This part concerns Ta3AlC2 (P6_3/mmc). Using PET-OMAD-S calculations in UPET, I search for the biaxial strain in the (0001) plane at which its in-plane stress is 5.15 GPa, give or take 0.70 GPa. I can only run calculations at the following settings: -2, -1, +1 and +2 %.

I started at +1 %, which gives 3.00 GPa.

The value so far was too low. Since more stretching needs more tensile stress, I moved to +2 %, on the side this points to, and obtained 5.58 GPa.

This meets the target within the tolerance, so I concluded the search after two runs.